Adjusting pressure to reach a set mean nearest-neighbour distance for AlBAs2 (P-4m2)

Search over the pressure for AlBAs2 (P-4m2), target mean nearest-neighbour distance 2.194 Å, tolerance 0.002 Å. Method r2SCAN, program VASP. Settings that can be run are limited to 0, 2, 4 and 6 GPa.

Run 1, at 0 GPa, gives 2.223 Å. Value too high at this point. Because pressure usually brings the atoms closer together, the correction points toward 2 GPa. Run at 2 GPa: 2.208 Å.

From a linear estimate through the last two points, the target lies at about 3.9 GPa. The nearest setting available is 4 GPa, which gives 2.194 Å. That meets the target 2.194 Å within tolerance. Search stopped after three runs.

Runs, in chronological order:

```
pressure (GPa)  mean nearest-neighbour distance (Å)
0                                             2.223
2                                             2.208
4                                             2.194
```